One by one, 12 crystals of space group P2/m that contain nitrogen are calculated with PBEsol in Quantum ESPRESSO, with the goal of finding an effective electron mass of 0.349 mₑ within 0.008 mₑ. For each candidate, the table below lists the minimum direct gap obtained in earlier calculations.

| candidate | minimum direct gap (eV) |
|---|---|
| Y2ScInN4 | 0.716 |
| Y5InN6 | 0.558 |
| ScGaN2 | 1.088 |
| Y3Sc2InN6 | 0.489 |
| YSc2InN4 | 0.709 |
| ScGa2InN4 | 0.950 |
| Sc2AlInN4 | 1.468 |
| YAl5N6 | 1.845 |
| ScAlN2 | 0.606 |
| Y6ScInN8 | 0.407 |
| YAl2InN4 | 1.516 |
| Sc5InN6 | 0.455 |

Earlier results for crystals of space group P2/m that contain nitrogen show that those with a larger minimum direct gap mostly have a larger effective electron mass. This trend guides the choice among the candidates.

The first candidate is Sc2AlInN4, and its effective electron mass comes out as 0.491 mₑ. Being above the target, this result leads us to ScAlN2, which has a smaller minimum direct gap of 0.606 eV. The calculation returns 0.307 mₑ. From a linear estimate based on the last two results, the target should lie at a minimum direct gap near 0.803 eV. The nearest remaining candidate, Y2ScInN4 at 0.716 eV, gives 0.264 mₑ. The value for Y2ScInN4 went away from the target rather than toward it. Clearly the minimum direct gap is not the whole story, and the search continues. As the value is too low, the next candidate should have a larger minimum direct gap. For ScGaN2, with 1.088 eV, the calculation gives 0.351 mₑ. That crystal meets the target within the tolerance, so the search concludes here, having taken four runs.